To find a crystal among 9 crystals that contain potassium with a band gap of 0.634 eV to within 0.100 eV, sequential vdW-DF-C09 calculations were carried out in SIESTA. For each candidate, the formation energy had been obtained in earlier calculations. These values are shown below.

| candidate | formation energy (eV/atom) |
|---|---|
| KV2HO6 (R3) | -2.2029 |
| KH (rock salt) | -0.3894 |
| KTaO3 (R3m) | -2.9740 |
| KLaNb2O6 (I-42m) | -3.0517 |
| CsKCdSe2 (P-4m2) | -0.7577 |
| KNb2BiO6 (I-42m) | -2.4198 |
| KGaO2 (R-3m) | -1.9651 |
| KScNb2O6 (I-42m) | -2.8581 |
| K2AgF4 (I4/mmm) | -2.3766 |

Among crystals that contain potassium, a higher formation energy had mostly gone with a larger band gap in earlier results, and this was used to select the next candidate.

1. The calculation for KH, the first candidate, yielded 3.362 eV.
2. To lower the result, we selected K2AgF4, whose formation energy of -2.3766 eV/atom was lower, and obtained 0.000 eV.
3. The last two results, joined by a straight line, pointed to a formation energy of about -2.0019 eV/atom. Among those left, KGaO2 was closest at -1.9651 eV/atom, and it gave 3.183 eV.
4. Drawing a straight line through the last two results gave an estimated formation energy of about -2.2946 eV/atom. The closest remaining candidate was KV2HO6, with -2.2029 eV/atom, which gave 2.193 eV.

The search terminated after four runs without identifying the wanted crystal. Its formation energy was constrained by the results and the guiding rule to lie between -2.3766 eV/atom and -2.2029 eV/atom, yet the untried candidates all lay outside this range. The result closest to it was 0.000 eV, obtained for K2AgF4.